# Searching crystals that contain silicon for a chosen band gap

The question is which of 12 crystals that contain silicon has a band gap of 5.7 eV, within 0.2 eV. We calculate the band gap with PBE+U in SIESTA, one candidate at a time. We can start from what earlier calculations tell us, namely the mean nearest-neighbour distance of each candidate:

| candidate | mean nearest-neighbour distance (Å) |
|---|---|
| HfSi2SnO8 (Immm) | 1.8650 |
| ZrSiO4 (F-43m) | 1.6978 |
| Ca2ZnCoSi4O12 (C2) | 1.7534 |
| SiGeO4 (Cmmm) | 1.8326 |
| SiCO4 (I-4) | 1.4443 |
| Si2GeO6 (C2) | 1.6606 |
| ZrSi3O8 (P3m1) | 1.6554 |
| SiGeO4 (F-43m) | 1.6485 |
| TiSiO4 (Cmmm) | 1.8465 |
| SiO2 (P3_121) | 1.6388 |
| SiCO4 (F-43m) | 1.4191 |
| TiSi2SnO8 (Immm) | 1.8555 |

So for crystals that contain silicon, the earlier results suggest a rule: when the mean nearest-neighbour distance is larger, the band gap is mostly smaller. We use that to pick candidates.

We start with TiSiO4, and its band gap comes out at 1.4 eV.

The value is below the target, so we move to SiCO4 (F-43m), with its smaller mean nearest-neighbour distance of 1.4191 Å. It gives 5.8 eV.

That meets the target of 5.7 eV within the tolerance, so this crystal is the answer. The search took two runs.